A maximum zone-centre phonon frequency without LO shift of 428 cm⁻¹ is wanted, within 20 cm⁻¹. The candidates are 16 crystals of three elements. Each is calculated in turn, with PBE+D3(BJ) in GPAW 26.7.0. Earlier calculations give the following values of mean nearest-neighbour distance for the candidates.

| candidate | mean nearest-neighbour distance (Å) |
|---|---|
| In2AsP (R3m) | 2.5737 |
| In2SeS (C2/m) | 2.6052 |
| Al2SeS (P3m1) | 2.3846 |
| HfTeSe (P2/m) | 2.7369 |
| B2PN (Cmm2) | 1.5593 |
| Cd2TeSe (P3m1) | 2.6875 |
| SnSeS (P2/m) | 2.6347 |
| TiAsCl (P3m1) | 2.5007 |
| Al3As2P (P3m1) | 2.4077 |
| Zn2PI (R3m) | 2.4032 |
| In3SbP2 (P3m1) | 2.5905 |
| Ga4Se3S (P3m1) | 2.4445 |
| Ga2SbP (P-4m2) | 2.4742 |
| VBiC2 (P6_3mc) | 2.0196 |
| Hf3Se5S (P3m1) | 2.6405 |
| NbWS4 (P-6m2) | 2.4346 |

Among crystals of three elements, a larger mean nearest-neighbour distance has mostly been found together with a lower maximum zone-centre phonon frequency without LO shift. The choice of candidates is guided by this.

The search begins with VBiC2. It gives 718 cm⁻¹. This is too high. So a crystal with a larger mean nearest-neighbour distance is taken next: Al2SeS, with 2.3846 Å. It gives 480 cm⁻¹. A linear estimate points to a mean nearest-neighbour distance of about 2.4643 Å. Among the remaining crystals, Ga2SbP is closest (2.4742 Å). For it, 331 cm⁻¹ is found. From a straight line through the last two results, about 2.4159 Å is expected for the mean nearest-neighbour distance. Al3As2P is nearest among those left, with 2.4077 Å. It gives 435 cm⁻¹. This crystal is accordingly the one looked for, and no further crystals are examined.